The biaxial strain in the (10-10) plane that gives ZnHgSe2 (P3m1) a chosen band gap

The task is to find a biaxial strain in the (10-10) plane for ZnHgSe2 (P3m1). At that biaxial strain in the (10-10) plane, the band gap should be 0.241 eV, within 0.008 eV. Calculations with r2SCAN in GPAW 26.7.0 answer this. The settings at which a calculation may be performed are restricted to -1.6, -0.8, 0, +0.8 and +1.6 %.

A first calculation at -0.8 % gives 0.323 eV. The value is too high. With one run, the direction is open. A second run at -1.6 % yields 0.332 eV. The last step went the wrong way. So the next run is on the other side, at +0.8 %. It gives 0.240 eV. This is within the tolerance. The search ends here. An interpolation between the runs gives a setting of about +0.781 % for exactly 0.241 eV.